Suppose we want the in-plane stress of Sr2HfTiO6 (Amm2) to be -9.3 GPa, within 0.7 GPa. At which biaxial strain in the (100) plane does this happen? We find out through calculations with PBE, run in the unnamed code. Only -3, -1.5, +1.5 and +3 % are available as settings for the runs, and any answer must be chosen from among them.

We begin with a first run at -1.5 %, which gives -4.0 GPa. Because the current value is too high, we need to push it the other way. Here a basic physical fact helps: more stretching needs more tensile stress. Following it, we choose -3 % and obtain -9.0 GPa. This is close enough to -9.3 GPa to count as a match, so no further runs are needed. In total we made two runs.